## Screening crystals of three elements by maximum zone-centre phonon frequency without LO shift

The question: which of 9 crystals of three elements has a maximum zone-centre phonon frequency without LO shift of 92 cm⁻¹, within 10 cm⁻¹? We calculate the maximum zone-centre phonon frequency without LO shift with SCAN in GPAW, one candidate at a time.

We start from the known mean atomic mass of each candidate:

| candidate | structure | mean atomic mass (u) |
|---|---|---|
| RbNaSe | half-Heusler | 62 |
| Na3AuO | Pm-3m | 56 |
| HfNiGe | half-Heusler | 103 |
| HfNiSi | half-Heusler | 88 |
| GaAlP2 | P3m1 | 40 |
| GaAlAs2 | P3m1 | 62 |
| Na4AsBr | I4/mmm | 41 |
| CsTlI2 | P-3m1 | 148 |
| Al2AsP | P-4m2 | 40 |

We can use a trend from earlier results. For crystals of three elements, the maximum zone-centre phonon frequency without LO shift is mostly lower where the mean atomic mass is higher. We begin with HfNiSi, which gives 311 cm⁻¹. Too high, so we move to a higher mean atomic mass and try CsTlI2 (148 u), which gives 69 cm⁻¹. Below the target, so we choose HfNiGe, whose mean atomic mass of 103 u is lower, and obtain 253 cm⁻¹. Let's close this search. Our rule and the runs so far tell us the right crystal should sit between 103 u and 148 u in mean atomic mass. There is no remaining candidate in that interval. Of everything we computed, CsTlI2 came closest, with 69 cm⁻¹.